Selecting from crystals that contain cobalt by formation energy

The target is a formation energy of -0.64 eV/atom, within 0.02 eV/atom. The candidates are 10 crystals that contain cobalt. Each is calculated in turn with SevenNet-l3i5 in SevenNet 0.13.0.

For every candidate, the mean atomic mass is already known. It is listed below.

```
candidate	structure	mean atomic mass (u)
FeCoNiPd	P2/m	70.0
Co12Pd3Ir	P-6m2	76.2
CoIrW	Imma	145.0
Fe3CoNiPd	Cm	65.3
TiCoRuSi6	Imm2	41.8
Fe9CoPt2	C2/m	79.3
VCoB2	I-4m2	32.9
Fe4Co2NiPt	Cmmm	74.4
VCoSi	half-Heusler	46.0
CoNiCuGe2	Pm	65.3
```

The choice rests on earlier results for crystals that contain cobalt. There, a higher mean atomic mass mostly comes with a higher formation energy.

The first candidate is Fe4Co2NiPt. Its formation energy comes out as -0.11 eV/atom.

The value is too high. We choose TiCoRuSi6, whose mean atomic mass is lower, at 41.8 u. It returns -0.43 eV/atom.

The result lies above the target. So we move to a lower mean atomic mass. VCoB2, with 32.9 u, gives -0.64 eV/atom.

This matches the target of -0.64 eV/atom. The crystal sought is found after three runs.